### Selecting among germanium-doped crystals by substitution energy

For 11 germanium-doped crystals, the substitution energy is calculated with r2SCAN in the unnamed code, candidate by candidate, until one reaches 2.22 eV within 0.10 eV. The following table lists the change in volume per atom for each candidate, taken from earlier calculations.

```
candidate   crystal structure                                                               defect  change in volume (%)
AlFe3                   Fm-3m                                           Ge-doped, cell of 32 atoms                 -0.31
TiTa2Si2               P4/mbm                                           Ge-doped, cell of 30 atoms                  0.48
Rb3As                P6_3/mmc                                           Ge-doped, cell of 24 atoms                  2.14
SrBi2O6                 P-31m                                           Ge-doped, cell of 27 atoms                 -3.38
Al4SbP3                   R3m                                           Ge-doped, cell of 32 atoms                  0.26
Ga2AgAsSe2              I-4m2                                           Ge-doped, cell of 30 atoms                  0.95
AlGa8Ni6                  R-3                                           Ge-doped, cell of 30 atoms                  0.02
Nb3Sn                   Pm-3n                                           Ge-doped, cell of 32 atoms                 -1.06
AlInBiAs                  R3m                                           Ge-doped, cell of 28 atoms                  0.06
BP                      I-4m2  Ge-doped, +1.5% biaxial strain in the (001) plane, cell of 32 atoms                  1.35
CdSiP2                  I-42d                                           Ge-doped, cell of 40 atoms                  0.19
```

In germanium-doped crystals, the substitution energy is mostly higher when the change in volume per atom is larger, as earlier results show. The search uses this trend to pick candidates.

The first candidate is Ge-doped AlGa8Ni6, with a substitution energy of 0.47 eV. The result lies below the target. Next is Ge-doped Rb3As, whose change in volume per atom of 2.14 % is larger, and the calculation gives 2.25 eV. The result is close enough to the target, and the search stops at this crystal.